Finding the pressure at which TiAl (WC type) reached a chosen Fermi velocity

The task was to find the pressure that brought the Fermi velocity of TiAl (WC type) to 3.023 ×10⁵ m/s, within 0.010 ×10⁵ m/s. Each run was an RPBE calculation done in ABINIT 10.8.3. We restricted ourselves to 0, 4, 8 and 12 GPa, because no calculations could be carried out at any other setting.

Our first run was at 0 GPa. It gave 2.869 ×10⁵ m/s. We had started at one end of the range, and the result there was already too low. Because no setting lay further out on that side, the search could only continue in the other direction. The next run used 8 GPa and returned 2.991 ×10⁵ m/s. We had moved the right way but not far enough. The next run, further on at 12 GPa, gave 3.049 ×10⁵ m/s. The search finished with no match. Between the neighbouring settings 8 GPa and 12 GPa the result passed through the target of 3.023 ×10⁵ m/s, but neither run came within the tolerance. The closer of the two was 12 GPa, which gave 3.049 ×10⁵ m/s. A straight line through both results reached the target at about 10.2 GPa.